Among 12 crystals that contain carbon, one with a bulk modulus of 184.9 GPa, within 4.0 GPa, was searched for by calculating candidates one by one with PET-OMat-S in UPET. The formation energy of each candidate, known from earlier calculations, is listed in the following table.

```
candidate         formation energy (eV/atom)
VWC (Pna2_1)                          -0.326
TiNb2CN2 (P-3m1)                      -1.081
Co2TeC (Pmn2_1)                        0.251
Nb2VCN2 (I4/mmm)                      -0.801
Zr2Nb4C3 (P-3m1)                      -0.533
Hf2Nb4B4C (C2)                        -0.582
HfTi5C3N3 (Pm)                        -1.356
HfTaC2 (P-6m2)                        -0.596
LaYB8C4 (I4/mmm)                       0.029
Si5PbC6 (P3m1)                         0.177
TaWSiC (Pmm2)                         -0.044
GaMo2C (R3m)                          -0.152
```

Guided by earlier results for crystals that contain carbon, candidates were chosen on the basis that a higher formation energy mostly goes with a lower bulk modulus among them.

The first candidate, TiNb2CN2, gives a bulk modulus of 267.5 GPa. With the value above the target, we turned to GaMo2C, whose formation energy is higher at -0.152 eV/atom, giving 183.1 GPa. Accordingly, this is the crystal being sought, found after two runs.